# Searching among films that contain phosphorus for a given minimum direct gap

To find a minimum direct gap of 0.67 eV, within 0.05 eV, among 12 films that contain phosphorus, we calculate the minimum direct gap of single candidates in turn, with PBEsol in the unnamed plane-wave code.

For each candidate, the table lists the mean nearest-neighbour distance from earlier calculations.

\begin{tabular}{lrrr}
\hline
candidate & crystal structure & film & mean nearest-neighbour distance (Å) \\
\hline
AlInSbP(11-20) & R3m & 10.5 Å & 2.5051 \\
In2AsP(11-20) & R3m & 8.5 Å & 2.5592 \\
Ga5AsP4(010) & Cm & 3.9 Å & 2.2984 \\
Ga4SbAsP2(010) & Cm & 10.0 Å & 2.3889 \\
AlInAsP(11-20) & R3m & 12.2 Å & 2.4366 \\
Al3AsP2(010) & Imm2 & 11.7 Å & 2.3602 \\
Al4SbAsP2(11-20) & R3m & 4.0 Å & 2.3561 \\
Cd2SiSnP4(100) & I-4 & 5.8 Å & 2.3533 \\
Mg3P2(11-20) & P-3m1 & 6.2 Å & 2.5508 \\
In4As2PN(11-20) & R3m & 6.1 Å & 2.4111 \\
Ga3InSb2AsP(010) & Cm & 8.4 Å & 2.4668 \\
InBP2(11-20) & R3m & 3.6 Å & 2.0357 \\
\hline
\end{tabular}

We let earlier results for films that contain phosphorus guide the choice. In those, a larger mean nearest-neighbour distance mostly came with a smaller minimum direct gap.

The search opens with Ga3InSb2AsP(010). Its minimum direct gap is 1.17 eV. Too high, then, and so the next candidate should have a larger mean nearest-neighbour distance. We take Mg3P2(11-20) (2.5508 Å) and find 0.67 eV. The search is finished, since this crystal comes close enough to 0.67 eV. It took two runs.